Strain along [100] under uniaxial stress and the volume per atom of MgZn2HgTe4 (P-4m2)

The target was a volume per atom of 32.243 Å³, within 0.020 Å³, for MgZn2HgTe4 (P-4m2), to be reached by choosing the strain along [100] under uniaxial stress. The calculations were done with PBE in the unnamed plane-wave code. Only -2.25, -1.5, -0.75 and 0 % were available as settings for the runs.

A first run was made at 0 %, giving 32.463 Å³. The value so far was too high. Since stretching a crystal usually gives it more volume, the next run used -0.75 %, which gave 32.361 Å³. A straight line through the last two runs reached the target at about -1.62 %. The nearest available setting was -1.5 %, which gave 32.257 Å³. That value was close enough to 32.243 Å³, and the search stopped there, having taken three runs.